Biaxial strain in the (0001) plane as a control on the volume per atom of Al2GaN3 (P3m1)

This search looks for the biaxial strain in the (0001) plane that brings the volume per atom of Al2GaN3 (P3m1) to 10.53 Å³ within 0.03 Å³. All runs use PBE in VASP 6.6.1. Only the settings -3, -2, -1 and 0 % were available for the runs.

Starting at 0 %, the calculation gives 11.01 Å³. It is known that stretching a crystal usually gives it more volume. With the current value too high, this points to −1 %, and the result there is 10.84 Å³. According to a straight line through the two latest runs, the target should be met near −2.8 %. The nearest setting, −3 %, gives 10.51 Å³. Here the target of 10.53 Å³ is met within the tolerance, after three runs in total.